This memo tracks a search on ZrHfTa2NbC5 (Imm2). The biaxial strain in the (001) plane is varied until the density is 11.6 g/cm³ within 0.1 g/cm³. All runs use r2SCAN in VASP. Results can be obtained only for -3, -1.5, 0, +1.5 and +3 %.

First run, at 0 %: 11.1 g/cm³. The value so far is too low. Since stretching a crystal usually lowers its density, the next setting is -1.5 %. It gives 11.3 g/cm³. A straight line through the last two runs reaches the target at about -3.7 %. The nearest available setting is -3 %. It gives 11.6 g/cm³. This is within the tolerance. The search ends after three runs.

The runs above are summarized in the table below, oldest first.

\begin{tabular}{lr}
\hline
strain (\%) & density (g/cm³) \\
\hline
0 & 11.1 \\
-1.5 & 11.3 \\
-3 & 11.6 \\
\hline
\end{tabular}